Here the target is a Debye temperature of 351.9 K, within 20.0 K. There are 9 crystals that contain thorium to choose from. We work through them one at a time with r2SCAN in the unnamed code.

We start from known values. Earlier calculations give the mean nearest-neighbour distance listed here for each candidate.

| candidate | structure | mean nearest-neighbour distance (Å) |
|---|---|---|
| Th5Sn3 | P6_3/mcm | 3.2200 |
| Th4As3PTe4 | I-42m | 3.0870 |
| ThGeO4 | I4_1/amd | 1.8572 |
| ThVB4 | Cmmm | 2.0280 |
| ThMoB4 | Cmmm | 2.0573 |
| ThAg2 | P6/mmm | 2.9653 |
| ThNCl | P4/nmm | 2.6356 |
| ThNa2F6 | P-62m | 2.2661 |
| ThAl8Ni4 | I4/mmm | 2.5931 |

For crystals that contain thorium, earlier results link mean nearest-neighbour distance and Debye temperature. Where the mean nearest-neighbour distance is larger, the Debye temperature is mostly lower. That steers the search. Th5Sn3 comes first. Its Debye temperature is 204.6 K. The value falls short. We choose ThNCl next, since its mean nearest-neighbour distance, 2.6356 Å, is smaller. It gives 292.1 K. Drawing a straight line through the last two results suggests a mean nearest-neighbour distance of about 2.2362 Å. Next is ThNa2F6, which comes nearest with 2.2661 Å. It returns 301.8 K. The result is below the target. We move to ThMoB4, with a smaller mean nearest-neighbour distance of 2.0573 Å. Its result is 673.3 K. No match, then. The mean nearest-neighbour distance of the wanted crystal ought to lie between 2.0573 Å and 2.2661 Å. That follows from the results and from the rule that guided the search. Yet none of the remaining candidates has a mean nearest-neighbour distance in that range. The best result was for ThNa2F6: 301.8 K.